This example asks at which pressure the lattice parameter c of MgSnSeS (P-6m2) equals 17.5632 Å, to within 0.0900 Å. We answer it by calculations in VASP with rev-vdW-DF2. Calculations are available only at the following settings: 0, 1.5, 3, 4.5 and 6 GPa.

At 3 GPa, the first calculation gives 16.2248 Å.

The value so far is too low. Since pressure usually shortens the lattice parameters, the next setting should lie on the side this indicates, so we try 1.5 GPa. It gives 16.6681 Å.

A linear estimate from the last two runs puts the target at about −1.5 GPa. The nearest setting we can use is 0 GPa, and it gives 17.5427 Å.

The result lies within the tolerance, so no further runs are needed.